Which of the gallium-doped crystals reaches a chosen maximum gap near the Fermi level

The task is to find, among 13 gallium-doped crystals, a crystal with a maximum gap near the Fermi level of 3.67 eV within 0.10 eV. We use PBEsol in VASP and treat the candidates one by one.

For each candidate, the distance to the site's neighbours is already known from previous calculations. The table collects these values.

```
candidate     crystal structure                                                             defect  mean distance to neighbours (Å)
Si3GeO8                    Immm                                         Ga-doped, cell of 36 atoms                            1.924
C                       diamond                                         Ga-doped, cell of 54 atoms                            1.790
Si5GeN8                      Pm                                         Ga-doped, cell of 28 atoms                            1.867
Si2GeSnO8                  Immm                                         Ga-doped, cell of 48 atoms                            1.945
Mg4Si2GeSnN8                 P1                                         Ga-doped, cell of 32 atoms                            1.929
Si4GeSnN8                    P1                                         Ga-doped, cell of 28 atoms                            1.970
SiC                        Amm2  Ga-doped, +3% biaxial strain in the (001) plane, cell of 32 atoms                            2.098
AlInAs2                     R3m                                         Ga-doped, cell of 32 atoms                            2.504
MgCdHgS3                   P3m1                                         Ga-doped, cell of 24 atoms                            2.318
SiGeO4                  P-42_1m                                         Ga-doped, cell of 24 atoms                            1.938
SiGeSnN4                     Cc                                         Ga-doped, cell of 28 atoms                            1.879
AlP                 zinc blende                                         Ga-doped, cell of 32 atoms                            2.363
Ge2SiN4                      Cc                                         Ga-doped, cell of 28 atoms                            1.889
```

The choice of the next candidate follows a trend seen in earlier results for gallium-doped crystals: a larger distance to the site's neighbours mostly comes with a smaller maximum gap near the Fermi level.

A first calculation, for Ga-doped SiGeO4, returns 3.14 eV.

Since the result falls short of the target, the next candidate has a smaller distance to the site's neighbours. We take Ga-doped Si5GeN8 (1.867 Å) and find 3.74 eV.

This crystal matches the target 3.67 eV and ends the search after two runs.